The task is to find, among 12 crystals of space group Fm-3m, one whose maximum zone-centre phonon frequency without LO shift is 1468.8 cm⁻¹, within 30.0 cm⁻¹. Candidates are calculated one after another with WC in SIESTA.

Below, each candidate appears with its mean atomic mass, which is already known.

| candidate | mean atomic mass (u) |
|---|---|
| TiCu3 | 60 |
| Na2PdI6 | 102 |
| Cs2SnI6 | 127 |
| Ca2TiPbO6 | 43 |
| Sr2TiPbO6 | 53 |
| Ba2TiPbO6 | 63 |
| Cs2LiInCl6 | 60 |
| Cs2LiSbI6 | 116 |
| BaSrPb2O6 | 74 |
| BaSrHf2O6 | 68 |
| HgGeH6 | 35 |
| Ba2TiSiO6 | 45 |

The choice is guided by earlier results for crystals of space group Fm-3m, where a higher mean atomic mass mostly went along with a lower maximum zone-centre phonon frequency without LO shift.

We start with Na2PdI6. Its maximum zone-centre phonon frequency without LO shift comes out as 210.0 cm⁻¹. The result is below the target, which points to a crystal with a lower mean atomic mass. For Ca2TiPbO6, with a mean atomic mass of 43 u, the value obtained is 845.5 cm⁻¹. Because the result is too low, HgGeH6 is calculated next. Its mean atomic mass of 35 u is lower, and it yields 1475.7 cm⁻¹. This crystal meets the target, and the search ends after three runs.